**Volume per atom of Cs3KAg2Sb2 (Pm) as a function of biaxial strain in the (001) plane**

Which biaxial strain in the (001) plane gives Cs3KAg2Sb2 (Pm) a volume per atom of 42.38 Å³ within 0.08 Å³? Calculations with PBE in VASP answer this. No settings other than -3, -1.5, 0, +1.5 and +3 % can be run.

The search begins at 0 %, with a result of 41.88 Å³. The value so far is too low. Since stretching a crystal usually gives it more volume, the next run uses +3 %, which gives 42.83 Å³. By a linear estimate, the target lies at about +1.6 %. The next run uses +1.5 %, the nearest available, and gives 42.33 Å³. With the result this close to 42.38 Å³, within the tolerance, no further runs are needed. The search took three runs.

The runs, in the order in which they were made:

| strain (%) | volume per atom (Å³) |
|---|---|
| 0 | 41.88 |
| 3 | 42.83 |
| 1.5 | 42.33 |